Among 14 crystals of space group P4/mmm, one with a Debye temperature of 380.0 K, within 9.0 K, is sought. Candidates are calculated one at a time with PET-OMat-S in UPET. Earlier calculations give the mean nearest-neighbour distance of each candidate:

<table>
<tr><th>candidate</th><th>mean nearest-neighbour distance (Å)</th></tr>
<tr><td>Mg3BN3</td><td>1.77</td></tr>
<tr><td>NbGa2Ni9</td><td>2.53</td></tr>
<tr><td>Cu7Ir</td><td>2.56</td></tr>
<tr><td>CdSnTeS</td><td>2.89</td></tr>
<tr><td>MnRu3</td><td>2.62</td></tr>
<tr><td>CsYSn2O6</td><td>2.22</td></tr>
<tr><td>TiAgPt2</td><td>2.81</td></tr>
<tr><td>NiAgRu2</td><td>2.62</td></tr>
<tr><td>Zn4Ni5Si</td><td>2.47</td></tr>
<tr><td>FePdPt2</td><td>2.75</td></tr>
<tr><td>NbAl2Co</td><td>2.74</td></tr>
<tr><td>GaCuS2</td><td>2.49</td></tr>
<tr><td>CoNi2RuSi8</td><td>2.34</td></tr>
<tr><td>Fe5Co3Ni2</td><td>2.46</td></tr>
</table>

For crystals of space group P4/mmm, earlier results link a larger mean nearest-neighbour distance to lower values of Debye temperature in most cases, which guides the choice of candidate.

The first result, for CsYSn2O6, is 482.1 K. The value is too high, so Zn4Ni5Si is tried next for its larger mean nearest-neighbour distance of 2.47 Å. It gives 385.7 K. This is the crystal that was looked for, and the search ends.